The question here is at which share of Sb replaced by As the mean nearest-neighbour distance of Al2InB3Sb6 (Cm) reaches 2.2582 Å, within 0.0200 Å. I answered it with r2SCAN calculations in the unnamed plane-wave code. Keep in mind that we can run it at 0, 16.7, 50, 83.3 and 100 %, and at no other setting.

I started at 50 %, which gave 2.2981 Å. This is above the target, but a single run doesn't show which way to move. A second run at 83.3 % gave 2.2101 Å. The search ends without a setting that meets the tolerance. The target of 2.2582 Å falls between the results for 50 % and 83.3 %, which are neighbours among the available settings, yet neither is close enough. The nearer one is 50 %, with 2.2981 Å, and a straight line between the two results reaches the target at about 65 %.